## Which pressure gives Ti2ZnSn (Pmmm) the Fermi velocity we want?

The task is to find the pressure at which Ti2ZnSn (Pmmm) has a Fermi velocity of 3.289 ×10⁵ m/s, within 0.005 ×10⁵ m/s, using PBEsol calculations in the unnamed code. Not every setting is open to calculation. Runs can be carried out at 0, 1.5, 3, 4.5 and 6 GPa only.

The first run, at 1.5 GPa, gives 3.261 ×10⁵ m/s. Since the result falls short and one run cannot tell the direction, another run at 0 GPa is made. The result is 3.233 ×10⁵ m/s.

The last two points, joined by a straight line, suggest about 3.0 GPa. Taking the nearest setting, 3 GPa, the result is 3.288 ×10⁵ m/s. This lands close enough to the target of 3.289 ×10⁵ m/s, and the search stops there.